This entry follows a search among 15 crystals of space group R3m for a volume per atom of 14.2 Å³, to within 0.7 Å³. Each candidate was calculated in turn with PBE+D3(BJ) in VASP.

The mean atomic mass of every candidate is already known and is listed below.

\begin{tabular}{lr}
\hline
candidate & mean atomic mass (u) \\
\hline
GeSnP2 & 63.3 \\
BiSbAsN & 104.9 \\
NaLuH2F2 & 39.7 \\
Cd2PI & 95.7 \\
In2IN & 92.6 \\
MgSnN2 & 42.8 \\
SnSeS & 76.6 \\
Sc3BiTe4Se2 & 101.2 \\
LiScH2F2 & 15.3 \\
BiSb3Te2Se4 & 114.5 \\
LaCeTeI2 & 132.1 \\
AgBiSbI & 141.4 \\
Y4Te3S3 & 83.5 \\
InBi2SbS6 & 84.7 \\
Mo2TeSeS2 & 77.1 \\
\hline
\end{tabular}

Within crystals of space group R3m, the mean atomic mass and the volume per atom have mostly risen together in earlier results: a higher mean atomic mass, a larger volume per atom. That helps decide where to look.

First in line is SnSeS. Its volume per atom is 22.6 Å³. Above the target, so the search turns to a lower mean atomic mass. For NaLuH2F2, with a mean atomic mass of 39.7 u, the result is 12.8 Å³. A straight-line estimate through the last two results lands at a mean atomic mass of about 45.0 u. Since MgSnN2, at 42.8 u, is closest among the rest, it was run next and gave 14.1 Å³. That matches the target of 14.2 Å³, and the search ends with this crystal.